### Finding a target elastic constant C11 among crystals of space group R3m that contain oxygen

The question here is which of 9 crystals of space group R3m that contain oxygen reaches an elastic constant C11 of 238.8 GPa, within 5.0 GPa. Candidates are calculated one after the other with MACE-MPA-0, using MACE 0.3.16.

The following table collects the volume per atom of the candidates, as found in earlier calculations.

```
candidate    volume per atom (Å³)
In2Cd3O6                     15.6
AlGaCO                       12.3
Ga2Cd3O6                     13.8
Al4BiAs3O12                  11.9
Mg3Zn4O7                     12.3
CaZnO2                       15.2
Al2Cd3O6                     12.9
MgGa4CdO8                    11.3
ZrHf2NbO8                    10.9
```

Among crystals of space group R3m that contain oxygen, earlier results suggest that the elastic constant C11 mostly falls as the volume per atom rises. The search uses this to choose the next candidate. MgGa4CdO8 is calculated first, with a result of 252.0 GPa. The last result is too high, so a crystal with a larger volume per atom is next: Al4BiAs3O12, whose volume per atom is 11.9 Å³. It gives 241.7 GPa. This crystal meets the target of 238.8 GPa, which ends the search.